## Electron affinity of films that contain oxygen: screening for a target value

Target: electron affinity of 3.7 eV, within 0.2 eV, among 14 films that contain oxygen. Method r2SCAN, program unnamed, one candidate per run. The band gap of each candidate, taken from earlier calculations, is listed below.

| candidate | crystal structure | film | band gap (eV) |
|---|---|---|---|
| SrW2O6(010) | C2/m | 4.4 Å | 3.00 |
| Al2O3(11-20) | R-3 | 7.2 Å | 4.34 |
| SrMoO4(001) | I4_1/a | 6.1 Å | 4.27 |
| Mg2ZnO3(11-20) | P-3m1 | 9.0 Å | 1.99 |
| NaCoO2(11-20) | R-3m | 5.8 Å | 0.54 |
| KBrO3(11-20) | R3m | 8.9 Å | 4.73 |
| YPO4(110) | I4_1/amd | 4.9 Å | 5.09 |
| AlGaO3(100) | C2/m | 17.9 Å | 4.08 |
| MgTiO3(0001) | R-3 | 4.7 Å | 2.53 |
| SiGeO4(100) | P2_1 | 13.0 Å | 2.03 |
| PbO2(010) | Pbcn | 8.9 Å | 0.58 |
| NbGaO4(010) | Cmmm | 10.0 Å | 2.13 |
| RbSrCO3F(11-20) | P-6m2 | 5.3 Å | 4.22 |
| HgSO4(100) | Pmn2_1 | 6.6 Å | 2.07 |

In earlier results for films that contain oxygen, the electron affinity is mostly smaller where the band gap is larger. This was taken as a guide for the search among films that contain oxygen. For NbGaO4(010), taken first, the electron affinity is found to be 5.4 eV. To bring the value down, AlGaO3(100) is calculated (band gap 4.08 eV, larger): 3.3 eV. Since the result is too low, SrW2O6(010) follows, its band gap being smaller at 3.00 eV. It gives 3.6 eV. This crystal is the one sought, and the search ends here.